### Locating a crystal with a set Young's modulus among crystals that contain scandium

Task: find which of 11 crystals that contain scandium has a Young's modulus of 263 GPa, within 9 GPa. The Young's modulus is calculated for one candidate at a time with PBE in VASP.

Earlier calculations give the following values of volume per atom for the candidates.

| candidate | volume per atom (Å³) |
|---|---|
| Y2ScAlN4 (R-3m) | 12.353 |
| Sc4GaIn (P-6m2) | 21.978 |
| Sc3InN4 (P4/mmm) | 11.939 |
| ScAl2GaN4 (Cm) | 11.899 |
| ScAlN2 (R3m) | 12.648 |
| YSc4N5 (I4/m) | 12.206 |
| Sc3TlB (Pm-3m) | 20.645 |
| ScAl2GaO6 (P-3m1) | 10.259 |
| ScH2Cl (P6/mmm) | 13.641 |
| Sc2InN3 (P-3m1) | 12.034 |
| ScInCdSe4 (P222) | 30.467 |

Among crystals that contain scandium, a larger volume per atom has mostly gone with a lower Young's modulus in earlier results, and the search uses this to choose the next candidate. The first candidate is ScAlN2. Its Young's modulus comes out as 155 GPa. The value falls short of the target. Next is ScAl2GaO6, which has a smaller volume per atom (10.259 Å³). Result: 257 GPa. That matches the target of 263 GPa, so this crystal is the one sought. The search is complete after two runs.